A target change in volume per atom among chlorine-doped crystals

The search covers 11 chlorine-doped crystals. For each candidate, VASP calculates the change in volume per atom with r2SCAN. The target is 2.943 %, with a tolerance of 0.200 %.

Earlier calculations give the distance to the site's neighbours for every candidate. They are listed below.

```json
[
  {"candidate": "Sn2Sb2Te5", "crystal structure": "Cm", "defect": "Cl-doped, cell of 36 atoms", "mean distance to neighbours (Å)": 3.186},
  {"candidate": "PdTe", "crystal structure": "NiAs type", "defect": "Cl-doped, cell of 32 atoms", "mean distance to neighbours (Å)": 2.901},
  {"candidate": "Mn2CrO4", "crystal structure": "C2/c", "defect": "Cl-doped, cell of 28 atoms", "mean distance to neighbours (Å)": 2.445},
  {"candidate": "PdTe2", "crystal structure": "Pa-3", "defect": "Cl-doped, cell of 24 atoms", "mean distance to neighbours (Å)": 2.897},
  {"candidate": "Zn3Se2S", "crystal structure": "P3m1", "defect": "Cl-doped, cell of 24 atoms", "mean distance to neighbours (Å)": 2.585},
  {"candidate": "RuO2", "crystal structure": "P4_2/mnm", "defect": "Cl-doped, cell of 24 atoms", "mean distance to neighbours (Å)": 2.217},
  {"candidate": "Te5Se", "crystal structure": "C2", "defect": "Cl-doped, cell of 36 atoms", "mean distance to neighbours (Å)": 2.822},
  {"candidate": "Ca3GeO", "crystal structure": "Pm-3m", "defect": "Cl-doped, cell of 40 atoms", "mean distance to neighbours (Å)": 2.574},
  {"candidate": "GaSb", "crystal structure": "zinc blende", "defect": "Cl-doped, cell of 32 atoms", "mean distance to neighbours (Å)": 2.733},
  {"candidate": "TaNb2CN2", "crystal structure": "P3m1", "defect": "Cl-doped, cell of 24 atoms", "mean distance to neighbours (Å)": 2.372},
  {"candidate": "Zr2NbCN2", "crystal structure": "Imm2", "defect": "Cl-doped, cell of 30 atoms", "mean distance to neighbours (Å)": 2.550}
]
```

Among chlorine-doped crystals, a larger distance to the site's neighbours mostly goes with a smaller change in volume per atom. The search uses this to choose the next candidate. The search begins with Cl-doped PdTe, which gives a change in volume per atom of −0.553 %. The target is higher than this result. The next choice is Cl-doped Mn2CrO4, whose distance to the site's neighbours is smaller, at 2.445 Å. It gives 4.222 %. A linear estimate from the last two results points to a distance to the site's neighbours of about 2.567 Å. The closest remaining candidate is Cl-doped Ca3GeO, with 2.574 Å. Its result is 3.805 %. A straight line through the last two results puts the target at a distance to the site's neighbours of about 2.841 Å. Among the remaining candidates, Cl-doped Te5Se comes nearest, at 2.822 Å. It gives −1.401 %. The last two results define a straight line in distance to the site's neighbours. This line meets the target near 2.615 Å. Cl-doped Zn3Se2S is nearest to that, at 2.585 Å, and gives 2.966 %. With 2.966 %, Cl-doped Zn3Se2S meets the target. In total, five runs were made.